**Tuning the mean nearest-neighbour distance of Si3Ge (P3m1) by strain along [0001] under uniaxial stress**

Problem: for Si3Ge (P3m1), which strain along [0001] under uniaxial stress brings the mean nearest-neighbour distance to 2.3775 Å within 0.0010 Å? Each trial is a PBE calculation in VASP. Runs are possible only at -1.6, -0.8, 0, +0.8 and +1.6 %.

Start at +1.6 %: the result is 2.3941 Å. So far the result is too high, and stretching a crystal usually moves its atoms apart. This points to +0.8 %, which gives 2.3893 Å.

The last two runs, joined by a straight line, meet the target at about -1.17 %. At -0.8 %, the nearest setting, the result is 2.3776 Å. This matches 2.3775 Å within the tolerance, which ends the search.